Using HSE06@PBE in GPAW, we looked for the biaxial strain in the (001) plane at which the band gap of Sr2MgWO6 (I4/m) equals 4.85 eV to within 0.01 eV. Before these calculations, all structures were relaxed with PBE. The settings open to us are -1, 0, +1 and +2 %, and no runs are possible in between.

The first run, at 0 %, gives 4.81 eV. Because the result is too low and the trend is not yet known, a second calculation follows at +1 %, with 4.78 eV. A straight line through the last two runs reaches the target at about −1.3 %. The nearest available setting is −1 %, and it gives 4.85 eV. This meets the tolerance, and the search is finished.